The task is to find, among 8 crystals of space group C2/m, a crystal whose minimum direct gap is 1.1 eV to within 0.2 eV. Each candidate is calculated separately using VASP 6.6.1 with PBE+D3. I did not relax the structures in this step. They come from an earlier relaxation with PBE+D3(BJ).

The candidates are listed below with their known values of mean atomic mass.

| candidate | mean atomic mass (u) |
|---|---|
| Mg2ZnCl6 | 36.3 |
| BiSbS3 | 85.4 |
| GaTe | 98.7 |
| AlCl3 | 33.3 |
| CaMg2I6 | 94.5 |
| HgBiO2 | 110.4 |
| MgCdCl4 | 46.4 |
| InSe | 96.9 |

To choose the next candidate, I relied on earlier results for crystals of space group C2/m: in these, a higher mean atomic mass mostly comes with a smaller minimum direct gap.

The first calculation, for Mg2ZnCl6, gives 4.7 eV. The value is above the target. I therefore chose CaMg2I6, with its higher mean atomic mass of 94.5 u, and got 3.5 eV. Above target, so the next candidate is HgBiO2, with a higher mean atomic mass of 110.4 u. It gives 1.2 eV. This crystal is the one that matches the target of 1.1 eV, so the search is complete.